**Determination of the biaxial strain in the (001) plane required for a target Fermi velocity in TaVH (Cm)**

The aim was to identify the biaxial strain in the (001) plane at which TaVH (Cm) has a Fermi velocity of 4.507 ×10⁵ m/s, within 0.010 ×10⁵ m/s. To this end, PBEsol calculations were carried out with GPAW. Runs can be performed only at the settings 0, +0.5, +1 and +1.5 %, and no intermediate values are accessible.

At 0 %, a value of 4.443 ×10⁵ m/s was obtained. The first run was performed at an end of the range of settings and fell short of the target. The remaining candidates therefore lay on one side only, and the calculation was repeated with +1 %, giving 4.575 ×10⁵ m/s.

From a straight line through the two most recent points, the target is expected at about +0.48 %. The run at +0.5 %, the nearest available setting, yielded 4.503 ×10⁵ m/s. The deviation from the target of 4.507 ×10⁵ m/s is smaller than the tolerance, and the search was stopped at this point.